This part searches for a value of the share of As replaced by P that brings the mean nearest-neighbour distance of Al2B2SbAs3 (Cm) to 2.185 Å. Results within 0.005 Å count as a match. The method is PBEsol, and the program is VASP 6.6.1. We were limited to runs at 0, 16.7, 66.7, 83.3 and 100 %.

A first run is made at 100 %. It gives 2.110 Å. The first result, taken at the outermost setting, was under the target. The search can only move one way from there, so 66.7 % followed, giving 2.135 Å. The last two runs define a straight line. This line reaches the target at roughly 0 %. The run at the nearest setting, 0 %, gives 2.207 Å. A linear estimate from the last two runs puts the target near 20 %. The closest setting I can use is 16.7 %. The result there is 2.188 Å. The result matches 2.185 Å within the tolerance. So the search stops after four runs.

All runs are collected in the following table. They appear in the order in which they were done.

<table>
<tr><th>share replaced (%)</th><th>mean nearest-neighbour distance (Å)</th></tr>
<tr><td>100</td><td>2.110</td></tr>
<tr><td>66.7</td><td>2.135</td></tr>
<tr><td>0</td><td>2.207</td></tr>
<tr><td>16.7</td><td>2.188</td></tr>
</table>